The task is to find the biaxial strain in the (001) plane that brings the effective electron mass of Sr2HfTiO6 (Amm2) to 1.792 mₑ, within 0.002 mₑ. Each run is an LDA calculation in GPAW 26.7.0. Runs are available only at -0.75, 0, +0.75 and +1.5 %.

First run: at +0.75 %, the result is 1.821 mₑ. This value is too high. One run does not show which way to go. So a second run is made at 0 %, and it gives 1.797 mₑ. The direction was correct. The step was too short. At -0.75 %, further along, the value is 1.791 mₑ. The result is close enough to 1.792 mₑ. The search is complete after three runs.

All runs so far are collected below in the order in which they were carried out.

```
strain (%)  electron mass (mₑ)
0.75                     1.821
0                        1.797
-0.75                    1.791
```